The question was at which strain along [111] under uniaxial stress the volume per atom of PbS (rock salt) reached 27.32 Å³, within 0.02 Å³. We answered it with PBE calculations in VASP 6.6.1. The answer had to come from runs at 0, +1.2, +2.4 and +3.6 %. Those were the only settings allowed.

A first run at 0 % came out at 27.10 Å³. We had a value that was too low. The physics was clear: stretching a crystal usually gives it more volume. So +1.2 % came next. Its result was 27.21 Å³. From the last two runs, a straight line gave about +2.4 %. We took +2.4 %, the closest available. It gave 27.32 Å³. The target of 27.32 Å³ was met at +2.4 %, with 27.32 Å³. That took three runs.